**Control of c-axis Drude plasma energy in Sb (R-3m) by pressure**

Using PBEsol in VASP, runs at several settings of the pressure are made until the c-axis Drude plasma energy of Sb (R-3m) lies within 0.010 eV of 2.204 eV. The available settings are limited to 0, 0.5, 1, 1.5 and 2 GPa.

At 0 GPa, the first run yields 1.974 eV. The value from the first run, at the end of the range, is too low. The search therefore continues on the one remaining side with 1 GPa, which yields 2.019 eV. The change was in the right direction, though too small, so 2 GPa is tried next, with 2.201 eV. The result lies within the tolerance, so the search stops here.